This search looks among 9 crystals with the half-Heusler structure for one whose maximum zone-centre phonon frequency without LO shift equals 242.80 cm⁻¹, within 5.00 cm⁻¹. Candidates are calculated one after the other with LDA in Quantum ESPRESSO.

For each candidate, the bulk modulus is already known from previous calculations and is listed below.

| candidate | bulk modulus (GPa) |
|---|---|
| ZrPtGe | 168.5 |
| SrMgGe | 42.1 |
| TiPdGe | 161.5 |
| VRuSi | 208.2 |
| PtIrSi | 274.1 |
| RuMoSi | 238.1 |
| TiNiGe | 173.3 |
| PdPtSi | 223.1 |
| TiNiSi | 182.4 |

The choice of candidates is guided by earlier results for crystals with the half-Heusler structure: there, a higher bulk modulus mostly comes with a higher maximum zone-centre phonon frequency without LO shift.

Starting with RuMoSi, the calculated maximum zone-centre phonon frequency without LO shift is 318.61 cm⁻¹.

To bring the value down, the next candidate should have a lower bulk modulus. The choice is TiPdGe, at 161.5 GPa, which gives 258.51 cm⁻¹.

Because the value is too high, the search turns to SrMgGe, which has a lower bulk modulus (42.1 GPa). The calculation gives 203.10 cm⁻¹.

With the results at hand and the rule that steered the search, a suitable crystal would have a bulk modulus somewhere between 42.1 GPa and 161.5 GPa. Among the candidates not yet tried, none lies in that range, and the search is closed after three runs. For reference, the closest value found was 258.51 cm⁻¹, obtained for TiPdGe.